## Which of the crystals that contain yttrium has the required minimum direct gap

Exercise: which of 11 crystals that contain yttrium has a minimum direct gap of 6.870 eV, within 0.100 eV? The minimum direct gap is calculated one candidate at a time with PBE in CP2K.

Values of formation energy for the candidates, known from earlier calculations, are given in the table.

| candidate | formation energy (eV/atom) |
|---|---|
| Na2YAuCl6 (Fm-3m) | −1.5110 |
| LaYSc2O6 (R32) | −3.4621 |
| LaY3O6 (R3) | −3.4704 |
| YAlN2 (P3m1) | −1.2375 |
| YGa2InN4 (P-42m) | −0.4964 |
| Na3YCl6 (Fm-3m) | −1.9509 |
| YInSiGeO7 (P1) | −2.3607 |
| LuYH6O6 (P-6) | −1.9385 |
| Y5GaN6 (Cm) | −1.3921 |
| LiYF4 (R-3m) | −3.6036 |
| YScAl2N4 (P-42m) | −1.3402 |

In earlier results for crystals that contain yttrium, crystals with a higher formation energy mostly have a smaller minimum direct gap. This rule, which applies to crystals that contain yttrium, directs the search.

1. A first calculation, for LaY3O6, yields a minimum direct gap of 4.513 eV.
2. The result falls short of the target. We therefore choose LiYF4, whose formation energy is lower (−3.6036 eV/atom), and obtain 6.868 eV.

Since this agrees with the target 6.870 eV, the crystal sought has been found.